For Zn5TeSe3S (Imm2), the biaxial strain in the (001) plane is sought at which the mean nearest-neighbour distance comes to 2.4447 Å, with a tolerance of 0.0010 Å. Each run is a PET-OMAD-S calculation in UPET. Calculations are available only at -1.6, -0.8, 0, +0.8 and +1.6 %.

The initial run is made at 0 % and gives 2.4336 Å.

It is known that stretching a crystal usually moves its atoms apart. Given a result that is too low, the search continued with +1.6 %, which gave 2.4449 Å.

The value falls within the tolerance, which ends the search after two runs.